At which biaxial strain in the (001) plane does the minimum direct gap of TiO2 (C2/m) reach 3.147 eV, within 0.010 eV? This section answers the question with PBEsol calculations in Quantum ESPRESSO 7.5. Calculations are available only at -3, -2, -1 and 0 %.

The search starts at 0 %, where the result is 2.985 eV.

A value that is too low at the extreme setting of the range leaves only one direction open. The search continued with -1 % and obtained 3.062 eV.

A linear estimate from the last two runs places the target near -2.1 %. The closest setting that can be used is -2 %, and it yields 3.146 eV.

The value falls within the tolerance, which ends the search after three runs.